Our task is to find, among 12 crystals of space group Cmcm, a crystal whose maximum zone-centre phonon frequency without LO shift is 162 cm⁻¹, within 30 cm⁻¹. Each candidate is calculated in turn with PET-OMAD-S, using UPET.

For every candidate the mean atomic mass is known beforehand, and we list it below.

```
candidate  mean atomic mass (u)
MgSO4                        20
VB                           31
AgAu2Sn                     155
CaSi                         34
Si                           28
VAlB                         30
NiB                          35
VGaO4                        31
ZrSi2                        49
VInO4                        38
Zn2PdPt                     108
InBr                         97
```

A useful guide comes from earlier results for crystals of space group Cmcm. Those with a higher mean atomic mass mostly have a lower maximum zone-centre phonon frequency without LO shift, so we pick candidates with this in mind.

The first candidate is VB, and its maximum zone-centre phonon frequency without LO shift comes out as 779 cm⁻¹.

Since we are above the target, we choose a crystal with a higher mean atomic mass. Zn2PdPt, at 108 u, gives 218 cm⁻¹.

The value lies above the target. Moving to a higher mean atomic mass, we calculate AgAu2Sn, whose mean atomic mass is 155 u, and get 155 cm⁻¹.

At 155 cm⁻¹, AgAu2Sn meets the target of 162 cm⁻¹. This ends the search after three runs.